## Finding the pressure that gives Ti8Mo4CN3 (P-3m1) a chosen lattice parameter a

For Ti8Mo4CN3 (P-3m1), we need the pressure at which its lattice parameter a comes to 2.909 Å within 0.003 Å. We find it with MACE-MPA-0 runs in MACE 0.3.16. Any run has to use one of 0, 4, 8, 12 and 16 GPa.

A first run at 0 GPa returns 2.960 Å. It is known that pressure usually shortens the lattice parameters. As the current value is too high, the search moves to 8 GPa and obtains 2.924 Å.

Next, a linear estimate: about 11.3 GPa. The nearest available setting is 12 GPa, and it gives 2.908 Å. That is close enough to the target of 2.909 Å, and the search stops here.